The question is at which biaxial strain in the (001) plane the density of TaCu3Se2S2 (Cmm2) reaches 5.577 g/cm³, within 0.010 g/cm³. We answer it with PET-MAD-S 1.6 calculations in UPET 0.3.1. We can only run the calculation at a fixed set of settings, namely -1, 0, +1 and +2 %.

Starting at 0 %, the result is 5.664 g/cm³. The value so far is too high. We know that stretching a crystal usually lowers its density, so the next setting should lie on the side that corrects this. That points to +2 %, which gives 5.483 g/cm³.

A straight line through the last two results hits the target at roughly +1.0 %. The nearest setting to that is +1 %, which gives 5.573 g/cm³. This is close enough to the target of 5.577 g/cm³, and we can stop.